# Selecting a crystal by net spin moment per atom from crystals of space group Fm-3m that contain oxygen

Which of 12 crystals of space group Fm-3m that contain oxygen has a net spin moment per atom of 0.39 μB, within 0.03 μB? The net spin moment per atom is calculated with PBE in GPAW, one candidate at a time.

From earlier calculations, the candidates have the following values of mean nearest-neighbour distance:

```json
[
  {"candidate": "Sr2RuSnO6", "mean nearest-neighbour distance (Å)": 2.1714},
  {"candidate": "Ba2CdOsO6", "mean nearest-neighbour distance (Å)": 2.1749},
  {"candidate": "MnNi6O8", "mean nearest-neighbour distance (Å)": 2.0161},
  {"candidate": "Sr2MnCoO6", "mean nearest-neighbour distance (Å)": 2.0842},
  {"candidate": "TaFePb2O6", "mean nearest-neighbour distance (Å)": 2.1763},
  {"candidate": "Ba2NiMoO6", "mean nearest-neighbour distance (Å)": 2.1454},
  {"candidate": "La2TiCoO6", "mean nearest-neighbour distance (Å)": 2.1140},
  {"candidate": "TaRuPb2O6", "mean nearest-neighbour distance (Å)": 2.1742},
  {"candidate": "Sr2MnFeO6", "mean nearest-neighbour distance (Å)": 2.0939},
  {"candidate": "Ba2MnMoO6", "mean nearest-neighbour distance (Å)": 2.1628},
  {"candidate": "La2CrFeO6", "mean nearest-neighbour distance (Å)": 2.1090},
  {"candidate": "Ba2ZnReO6", "mean nearest-neighbour distance (Å)": 2.1522}
]
```

Earlier results for crystals of space group Fm-3m that contain oxygen show that those with a larger mean nearest-neighbour distance mostly have a smaller net spin moment per atom. This guides the choice among the candidates.

1. First comes Ba2NiMoO6. Its net spin moment per atom is 0.20 μB.
2. The result is too low. A crystal with a smaller mean nearest-neighbour distance follows, La2CrFeO6 at 2.1090 Å, and gives 0.75 μB.
3. Drawing a straight line through the last two results gives a mean nearest-neighbour distance of about 2.1328 Å. La2TiCoO6, with 2.1140 Å, lies nearest and yields 0.30 μB.

After three runs, no crystal has been found. The results and the guiding rule place the mean nearest-neighbour distance of the wanted crystal between 2.1090 Å and 2.1140 Å. None of the remaining candidates has a mean nearest-neighbour distance in this interval. The nearest value, 0.30 μB, belongs to La2TiCoO6.